Screening crystals that contain nitrogen for a given minimum direct gap

This section describes how I searched 10 crystals that contain nitrogen for a minimum direct gap of 1.14 eV (within 0.08 eV), computing the minimum direct gap for each candidate in turn with rSCAN in GPAW. The structures used here are those obtained from an earlier relaxation with PBEsol. The following table lists the mean atomic mass of each candidate, which was known before the search.

| candidate | mean atomic mass (u) |
|---|---|
| Ga3In2N5 (C2) | 50.88 |
| YAl4BN6 (P3m1) | 24.31 |
| Si5PbN8 (F-43m) | 32.83 |
| GaAlN2 (Cm) | 31.18 |
| Al2InN3 (P3m1) | 35.13 |
| YAlN2 (P3m1) | 35.98 |
| LuAlN2 (P4/mmm) | 57.49 |
| ScInN2 (R3m) | 46.95 |
| YSc4InN6 (P4mm) | 38.97 |
| Al4GaInN6 (Cm) | 31.38 |

In earlier results for crystals that contain nitrogen, the ones whose mean atomic mass is higher mostly have a minimum direct gap that is smaller. This trend, which I apply only within crystals that contain nitrogen, guided the choice.

The first candidate is YAlN2, whose minimum direct gap comes out as 2.93 eV. The value is above the target. Moving to a higher mean atomic mass, I calculated Ga3In2N5, whose mean atomic mass is 50.88 u, and found 1.12 eV. For Ga3In2N5, I obtain 1.12 eV, which satisfies the target after two runs.